Which of 11 chlorine-doped crystals has a substitution energy of 2.671 eV, within 0.200 eV? To find out, we calculate the substitution energy of one candidate after another with PBE in Quantum ESPRESSO. The table below gives the distance to the site's neighbours of the candidates, as obtained in earlier calculations.

```
candidate  crystal structure                             defect  mean distance to neighbours (Å)
WS2                        –  Cl-doped, sheet, cell of 36 atoms                           2.5189
Nb2WCN2                 P3m1         Cl-doped, cell of 24 atoms                           2.3427
LiScS2                  R-3m         Cl-doped, cell of 28 atoms                           2.7764
Mo4BP2C                P-3m1         Cl-doped, cell of 32 atoms                           2.7420
SnS2                   Fd-3m         Cl-doped, cell of 24 atoms                           2.8115
ZrO2                  P2_1/c         Cl-doped, cell of 24 atoms                           2.5920
Cd4Se3S                P-43m         Cl-doped, cell of 32 atoms                           2.8779
TaNb3O8                 Cmmm         Cl-doped, cell of 24 atoms                           2.5184
TaNb2CN2                P3m1         Cl-doped, cell of 24 atoms                           2.3755
Ti4C3N                  R-3m         Cl-doped, cell of 32 atoms                           2.3828
Sr3PbO                 Pm-3m         Cl-doped, cell of 35 atoms                           2.8717
```

Since earlier results for chlorine-doped crystals show that a larger distance to the site's neighbours mostly goes with a lower substitution energy, the distance to the site's neighbours serves as a guide in this search.

For Cl-doped Nb2WCN2, the first crystal calculated, the result is 4.067 eV. The result lies above the target. We therefore move to a larger distance to the site's neighbours and calculate Cl-doped TaNb3O8 (2.5184 Å), which yields 2.627 eV. This is the crystal that was looked for, so the search ends here.